## Setting the pressure of AlAs (zinc blende) by adjusting the volume per atom

The task is to find the volume per atom at which AlAs (zinc blende) has a pressure of 4.0 GPa, to within 0.3 GPa. The pressure is calculated with BLYP in VASP. Only the settings 21.768, 22.221, 22.675, 22.856 and 23.128 Å³ are available for the runs, so the answer has to be one of these.

The first run, at 22.221 Å³, gives 7.1 GPa.

The value so far is too high. Since a smaller volume means a higher pressure, the next setting to try is 22.675 Å³, which gives 5.4 GPa.

A linear estimate based on the last two runs gives about 23.05 Å³. Running at the nearest setting, 23.128 Å³, yields 3.8 GPa.

This meets the target of 4.0 GPa within the tolerance, and the search ends.